We want the pressure that brings the density of PaRbF6 (Cmme) to 6.1 g/cm³, give or take 0.1 g/cm³. Calculations with r2SCAN+D3(BJ), run in the unnamed plane-wave code, are used to find it. Worth bearing in mind that runs are limited to 0, 2.5, 5 and 7.5 GPa.

First run at 0 GPa: 4.7 g/cm³. Current result too low. Physically, pressure raises the density. That points towards 5 GPa, which returns 5.8 g/cm³. The last two runs, joined by a straight line, point to roughly 6.4 GPa. Running at 7.5 GPa, the nearest available, gives 6.1 g/cm³. That is near enough to 6.1 g/cm³. Search finished after three runs.